What biaxial strain in the (0001) plane gives AlN (wurtzite) the minimum optical phonon frequency we want?

At which biaxial strain in the (0001) plane does the minimum optical phonon frequency of AlN (wurtzite) reach 250.4 cm⁻¹, give or take 0.6 cm⁻¹? Calculations with PBE+D4 in VASP can answer that. The choice is limited to the settings that can actually be calculated, namely 0, +1.2, +2.4 and +3.6 %.

To begin with, a run at 0 % gives 237.9 cm⁻¹. The opening run sat at one end of the range of settings, and its value was too low. With only one direction left to explore, we move to +2.4 %, which produces 246.5 cm⁻¹.

On a straight line through the last two points, the target sits at about +3.5 %. The closest setting available is +3.6 %, with a result of 250.6 cm⁻¹. This is close enough to the target of 250.4 cm⁻¹, and the search stops.